The task is to find the share of Ti replaced by Nb at which Ti4Si3Ge (Pmmm) has a lattice parameter a of 3.614 Å, within 0.001 Å, using PBEsol calculations in GPAW. The calculations can only be run at a fixed set of settings: 0, 6.25, 12.5 and 25 %.

The search opens at 25 %, with a result of 3.577 Å. A shortfall at the very edge of the range tells us where not to look. The search therefore continues on the one remaining side with 6.25 %, which returns 3.614 Å. Close enough: the search is complete.